Which biaxial strain in the (001) plane yields the wanted density for GeSnO4 (Cmmm)

Runs with PBEsol in VASP 6.6.1 search for the biaxial strain in the (001) plane that brings the density of GeSnO4 (Cmmm) to 6.464 g/cm³, within 0.010 g/cm³. The available settings are 0, +1, +2 and +3 %, and nothing in between can be run.

Starting at 0 % yields 6.547 g/cm³.
Current value: too high. It is known that stretching a crystal usually lowers its density. Accordingly, +2 % comes next and gives 6.375 g/cm³.
From the last two runs, a linear estimate gives roughly +1.0 %. +1 % is the nearest setting on offer, and it yields 6.461 g/cm³.
That is within the tolerance of the target, so the search ends.